### Search for a Debye temperature target among crystals of space group Cm

Which of the 10 crystals of space group Cm has a Debye temperature of 334.9 K, to within 10.0 K? Calculations with PET-OMat-S+D3(BJ) in UPET 0.3.1 answer this, taking one candidate at a time.

The mean atomic mass of each candidate is already known and is listed below.

| candidate | mean atomic mass (u) |
|---|---|
| Ga5As4P | 67.9 |
| Ga2In2Sb3As | 101.2 |
| ZnAlCuSe3 | 65.5 |
| Ga2In4As3P3 | 76.4 |
| Al5As4P | 46.6 |
| Ti2TaVO8 | 38.0 |
| In5As4P | 90.5 |
| AlGa3In2N6 | 45.8 |
| Ga2AsP | 61.3 |
| Y2VInO7 | 41.4 |

Rule from earlier results, limited to crystals of space group Cm: a higher mean atomic mass mostly goes with a lower Debye temperature. This rule guides the choice.

Run 1: Ti2TaVO8, 499.8 K. The value is above the target, which calls for a higher mean atomic mass. Ga5As4P, at 67.9 u, gives 330.2 K. With this result the crystal matches the target of 334.9 K within the tolerance, and the search stops.